Question: what biaxial strain in the (010) plane gives TiTaWMo (Cmm2) a strain normal to the plane of −0.75 %, within 0.20 %? Runs at several settings with LDA in VASP 6.6.1 answer it. Possible runs are restricted to the settings -1.6, -0.8, +0.8 and +1.6 %.

At −1.6 % the result is 1.89 %. The value so far is too high. Since a crystal that is stretched in a plane usually gets thinner across it, the next setting should lie on the side that corrects this, so the next run uses +0.8 %. It gives −0.85 %. The result falls within the tolerance. No further runs are needed.